### How the biaxial strain in the (11-20) plane can bring Gd2O3 (P-3m1) to a wanted density

The aim of this part is to find the biaxial strain in the (11-20) plane at which the density of Gd2O3 (P-3m1) reaches 8.61 g/cm³, to within 0.01 g/cm³, using PBEsol calculations in VASP. Only the settings -1.6, -0.8, 0, +0.8 and +1.6 % were available for the runs.

At 0 %, the first calculation gives 8.68 g/cm³. Physics gives a clear hint here: stretching a crystal usually lowers its density. With the value too high, the next setting to try was +0.8 %, and it produced 8.61 g/cm³. This is close enough to the target of 8.61 g/cm³, so the search ended after two runs.